We search for the biaxial strain in the (11-20) plane that brings the density of Ge2PbC (R3m) to 7.39 g/cm³ ± 0.02 g/cm³, using PET-MAD-S 1.6 in UPET. No settings other than -1.6, -0.8, 0, +0.8 and +1.6 % can be run.

The search begins at 0 %, with a result of 7.22 g/cm³. The search moves to -0.8 %, because the value is too low and stretching a crystal usually lowers its density. The result there is 7.31 g/cm³. A straight line through the last two results puts the target near -1.51 %. We run the nearest available setting, -1.6 %, and get 7.39 g/cm³. With the result this close to 7.39 g/cm³, within the tolerance, no further runs are needed. The search took three runs.